# Screening films with (111) faces for a target surface energy

PET-MAD-S 1.6 calculations in UPET, one candidate at a time, are used to find which of 11 films with (111) faces reaches a surface energy of 0.53 J/m² within 0.10 J/m².

Each candidate's mean nearest-neighbour distance, taken from earlier calculations, is listed in the table.

```
candidate      crystal structure    film  mean nearest-neighbour distance (Å)
Mo(111)                      bcc   7.2 Å                                 2.56
Rb2SbBr6(111)              Fm-3m  18.4 Å                                 2.91
Cu(111)                      fcc  12.3 Å                                 2.51
BaCl2(111)              fluorite   4.3 Å                                 3.20
ScIr3(111)            Cu3Au type   6.7 Å                                 2.71
YSn3(111)             Cu3Au type   8.0 Å                                 3.24
Ni3Si(111)            Cu3Au type   8.1 Å                                 2.41
Cr(111)                      bcc   6.5 Å                                 2.29
YIn3(111)             Cu3Au type   5.3 Å                                 3.08
InPt3(111)            Cu3Au type   4.6 Å                                 2.77
InPd3(111)            Cu3Au type   9.1 Å                                 2.80
```

For films with (111) faces, earlier results link a larger mean nearest-neighbour distance mostly to a lower surface energy. This guides the selection. The first candidate, InPt3(111), gives 1.48 J/m². To lower the result, the next candidate has a larger mean nearest-neighbour distance: YIn3(111) at 3.08 Å, yielding 0.84 J/m². Joining the last two results by a straight line gives a mean nearest-neighbour distance of about 3.23 Å for the target. YSn3(111), with 3.24 Å, is nearest and gives 0.50 J/m². With this result, the crystal matching 0.53 J/m² is found.